Which of 9 crystals that contain scandium has a minimum direct gap of 2.72 eV, within 0.08 eV? The minimum direct gap is calculated for one candidate at a time with AM05 in Quantum ESPRESSO. The geometries come from an earlier relaxation with PBEsol.

The table below gives the mean atomic mass of every candidate, which is known in advance.

```
candidate	structure	mean atomic mass (u)
ScGaIn2N4	R3m	50.04
Sc2GaInO6	R3	37.04
ScInO3	P6_3/mmc	41.55
Sc2Ti2O7	C2/m	27.06
ScTlS2	P6_3/mmc	78.36
LaScO3	cubic perovskite	46.37
CaScPbBiO6	F-43m	59.72
Sc2InN3	C2/m	41.13
LuScO3	I4/mcm	53.58
```

Among crystals that contain scandium, a higher mean atomic mass has mostly gone with a smaller minimum direct gap in earlier results, and the search uses this as a guide.

1. For the first candidate, Sc2Ti2O7, the result is 3.86 eV.
2. Too high, so LaScO3 is tried next, with a higher mean atomic mass of 46.37 u. Its result is 2.75 eV.

This is the crystal the search was looking for, found after two runs.